The aim is to find the pressure that gives PbF2 (fluorite) a band gap of 4.782 eV, to within 0.010 eV. Runs with r2SCAN in GPAW settle the question. Runs are available only at the following settings: 0, 5, 10, 15 and 20 GPa.

At 20 GPa, the starting point, the result is 4.671 eV. Since the first value, taken at one end of the available settings, was too low, the remaining candidates all lie on a single side. Next comes 10 GPa, and it gives 4.777 eV. That is within the tolerance, so the search ends here.